Calculations with r2SCAN in VASP search 9 crystals of space group P6/mmm that contain platinum for a density of states near the Fermi level of 0.306 states/eV per atom, within 0.020 states/eV per atom. One candidate is calculated at a time. The table lists the candidates with their mean nearest-neighbour distance. The values come from earlier calculations.

| candidate | mean nearest-neighbour distance (Å) |
|---|---|
| PtGe2 | 2.6925 |
| ScPt5 | 2.7052 |
| LaCu3Pt2 | 2.6769 |
| CaPt5 | 2.7503 |
| LaPt3B | 2.4264 |
| NaPt3B | 2.2733 |
| YbPt5 | 2.7339 |
| LaPt5 | 2.7740 |
| BaPt5 | 2.7809 |

In crystals of space group P6/mmm that contain platinum, the mean nearest-neighbour distance and the density of states near the Fermi level mostly rise together, as earlier results show. Those with a larger mean nearest-neighbour distance thus tend to have a higher density of states near the Fermi level. This guided the search. The first calculation, for CaPt5, gives 0.550 states/eV per atom. This exceeds the target. LaPt3B is chosen next, since its mean nearest-neighbour distance of 2.4264 Å is smaller. The result is 0.391 states/eV per atom. The result is too high. The next crystal, NaPt3B, has a smaller mean nearest-neighbour distance of 2.2733 Å. It yields 0.283 states/eV per atom. Of the values computed in three runs, the one for NaPt3B (0.283 states/eV per atom) came closest. By those results and the search rule, the wanted crystal should have a mean nearest-neighbour distance between 2.2733 Å and 2.4264 Å. No untried candidate falls there, so the search ends without a result.